Adjusting the biaxial strain in the (0001) plane to obtain a chosen density for ScTaP2 (P-3m1)

In this section I look for the biaxial strain in the (0001) plane that brings the density of ScTaP2 (P-3m1) to 6.67 g/cm³, within 0.01 g/cm³, with calculations done in UPET at the PET-MAD-S 1.6 level. Only the settings 0, +1, +2 and +3 % were available for the runs.

The search begins at 0 %, where the result is 6.83 g/cm³. It is known that stretching a crystal usually lowers its density. As the current value was too high, this pointed towards +2 %, and that run returned 6.67 g/cm³. Since this result lies within the tolerance, the search was complete after two runs.